Calculations with PBE in GPAW are used to find the share of Pb replaced by Sn that brings the density of PbSe (rock salt) to 7.864 g/cm³, within 0.100 g/cm³. Calculations can be done at 0, 25, 50, 75 and 100 % and at no other setting.

Starting at 75 %, the result is 6.458 g/cm³.

The value is too low. Since a single run does not show the direction, a second one follows at 25 % and gives 7.450 g/cm³.

A straight line through the two latest results crosses the target near 4 %. The closest available setting is 0 %, and it yields 7.925 g/cm³.

This is within the tolerance, and the search ends.

The table below lists every run described above, in the order in which it was made.

| share replaced (%) | density (g/cm³) |
|---|---|
| 75 | 6.458 |
| 25 | 7.450 |
| 0 | 7.925 |